At which strain along [100] under uniaxial stress does the volume per atom of Ga2FeMoGe2 (P-4m2) reach 15.145 Å³, within 0.006 Å³? Calculations with LDA in VASP 6.6.1 answer this. Calculations can be run at -1.6, -0.8, 0, +0.8 and +1.6 % only.

First run at 0 %: 15.173 Å³.

The current value is too high. It is known that stretching a crystal usually gives it more volume. The next setting is therefore −1.6 %, giving 15.116 Å³.

A linear estimate through the last two results gives about −0.79 %. Nearest available is −0.8 %: 15.145 Å³.

That is close enough to the target, so the search stops here.